**Search over pressure for a wanted lattice parameter c in LaYAl2O6 (I-42m)**

Goal: the pressure at which LaYAl2O6 (I-42m) has a lattice parameter c of 7.590 Å, within 0.002 Å. Calculations with MACE-MPA-0 in MACE. The settings are limited to 0, 1.5, 3 and 4.5 GPa.

At 0 GPa the result is 7.606 Å. The result so far is too high, and pressure usually shortens the lattice parameters. 3 GPa is therefore next and gives 7.575 Å. A straight line through the last two runs reaches the target near 1.5 GPa. The nearest available setting is 1.5 GPa, which gives 7.590 Å. This lies within tolerance. No further runs are needed.